This search looks for the share of Zn replaced by Mg at which the Young's modulus of ZnAlSbTe (R3m) equals 54.7 GPa, to within 0.9 GPa. All runs are done with PET-OMat-S+D3(BJ) in UPET 0.3.1. Only 0, 33.3, 66.7 and 100 % are possible as settings for the runs.

A first run at 33.3 % gives 60.2 GPa. That is too high. One run does not show which way to go, so a second run is made at 0 %. It gives 66.0 GPa. By a linear estimate from the last two runs, the target lies at about 65 %. The next run uses the nearest setting, 66.7 %, and gives 54.6 GPa. This is within the tolerance, and the search ends after three runs.